At which biaxial strain in the (100) plane does the refractive index at 589 nm of Ge (P4_32_12) reach 5.64, within 0.03? Calculations with PBEsol in GPAW answer this. Calculations can be run only at the settings -1.5, 0, +1.5 and +3 %, so the answer has to be taken from among these values.

The first run, at 0 %, gives 5.89. With the result too high and only one point so far, a second run at +3 % is needed. It yields 5.38.

The last two results, joined by a straight line, reach the target at about +1.5 %. A run at +1.5 %, the nearest setting, gives 5.63. The result lies within the tolerance, and the search stops here.